Calculations with PBE in GPAW 26.7.0 are made one candidate at a time, to find which of 11 crystals of space group I4mm that contain platinum has a density of states near the Fermi level of 1.169 states/eV per atom, within 0.040 states/eV per atom.

Previous calculations supply the volume per atom for all of the candidates, collected here.

| candidate | volume per atom (Å³) |
|---|---|
| CoNiPt | 12.7 |
| CoPt3Si4 | 14.0 |
| Al2NiPtRu | 13.9 |
| CoPtRuSi6 | 14.8 |
| Pt3IrSi4 | 14.6 |
| NiPt3Si4 | 14.2 |
| PtWGe | 16.1 |
| CoNiPtSi6 | 14.1 |
| FeCoPt | 13.1 |
| CoCuPt | 13.1 |
| PdPt3Si4 | 14.8 |

Earlier results for crystals of space group I4mm that contain platinum show that those with a larger volume per atom mostly have a lower density of states near the Fermi level, which helps guide the choice. To begin, PdPt3Si4 is calculated. Its density of states near the Fermi level is 0.159 states/eV per atom. Since the value is below the target, CoNiPt follows, its volume per atom of 12.7 Å³ being smaller. It returns 1.145 states/eV per atom. This crystal fits, and the search ends here.